Screening crystals of space group Pm-3m that contain oxygen for a prescribed Young's modulus

To identify which of 10 crystals of space group Pm-3m that contain oxygen has a Young's modulus of 129.04 GPa within 2.00 GPa, we compute the Young's modulus of individual candidates sequentially with MACE-MPA-0 in MACE.

The volume per atom of each candidate, known from earlier calculations, is listed below.

| candidate | volume per atom (Å³) |
|---|---|
| BaCd3O4 | 15.85 |
| Ca3PbO | 23.62 |
| Y3AlO | 21.56 |
| Yb4SO3 | 15.79 |
| Ce3ZrO8 | 13.01 |
| Y3InO | 22.44 |
| Ca3ZnO4 | 13.18 |
| Hf4O | 17.96 |
| Eu3CdO4 | 15.79 |
| Sc3AlO | 16.99 |

As earlier results for crystals of space group Pm-3m that contain oxygen show, candidates whose volume per atom is larger usually have a Young's modulus that is lower. The search is steered by this trend. For the first candidate, Eu3CdO4, the calculation yields 140.28 GPa. The result being too high, the search proceeds to Sc3AlO, whose volume per atom of 16.99 Å³ is larger. It returns 154.13 GPa. The result for Sc3AlO moved away from the target, contrary to the rule of thumb, indicating that the volume per atom is not the only factor. The search continues. With the result too high, Y3AlO is selected for its larger volume per atom (21.56 Å³). Its calculated value is 128.84 GPa. This identifies the crystal sought, and no further candidates need to be examined.